In this example we want to find the biaxial strain in the (001) plane at which the volume per atom of Si2Ge3SnN8 (Pm) comes to 12.712 Å³, within 0.020 Å³. We answer this with calculations using CHGNet 0.3.0 in the chgnet package. Only -1.6, -0.8, 0, +0.8 and +1.6 % are available as settings for the runs, and any answer must be chosen from among them.

The first run is made at 0 % and gives a value of 12.791 Å³. Since the result so far is too high and since stretching a crystal usually gives it more volume, the sensible next step is -0.8 %. Running it gives 12.704 Å³. The result lies within the tolerance, which means the search is finished. Reaching 12.712 Å³ took two runs.